# Dependence of the transverse strain of NiPtRu2Ge4 (Pm) on strain along [100] under uniaxial stress

At which strain along [100] under uniaxial stress does NiPtRu2Ge4 (Pm) reach a transverse strain of −0.39 %, within 0.09 %? This is determined by calculations with PBEsol in VASP. The permitted settings are -2, -1, +1 and +2 %. No other values can be requested.

A first calculation at −2 % gives 0.91 %. The current value is too high. Since a crystal that is stretched in one direction usually shrinks across it, the next setting is +1 %, which gives −0.44 %. That lies within the tolerance, so no further runs are made. Interpolating between the calculated points gives about +0.89 % for exactly −0.39 %.